The aim is to find the strain along [010] under uniaxial stress giving Cu3Sn (Pmmn) a transverse strain of -0.9 %, accurate to 0.1 %. Each run is a PBEsol calculation in VASP. Only the settings -2.4, -1.2, +1.2 and +2.4 % are available for runs.

A first calculation at -1.2 % yields 0.5 %.

So far the result is too high, and we know that a crystal that is stretched in one direction usually shrinks across it. That points to +1.2 % as the next setting. It gives -0.4 %.

On a straight line through the two most recent points, the target would be met at about +2.5 %. The closest available setting, +2.4 %, gives -0.8 %.

That is within the tolerance, and the search is complete.